### Finding the strain along [0001] under uniaxial stress at which AuSn (NiAs type) reaches a target volume per atom

At what strain along [0001] under uniaxial stress is the volume per atom of AuSn (NiAs type) 22.99 Å³, to within 0.01 Å³? We find out with r2SCAN calculations in GPAW. Runs are possible only at -1, -0.5, 0, +0.5 and +1 %.

The first run, at 0 %, gives 23.04 Å³.

The value so far is too high. Since stretching a crystal usually gives it more volume, the next run uses −1 %. It gives 22.94 Å³.

The linear estimate from the last two runs is about −0.50 %. We run at −0.5 %, the closest available setting, and get 22.99 Å³.

The value falls within the tolerance. No further run is needed.

The table below lists all runs in the order in which they were made.

| strain (%) | volume per atom (Å³) |
|---|---|
| 0 | 23.04 |
| −1 | 22.94 |
| −0.5 | 22.99 |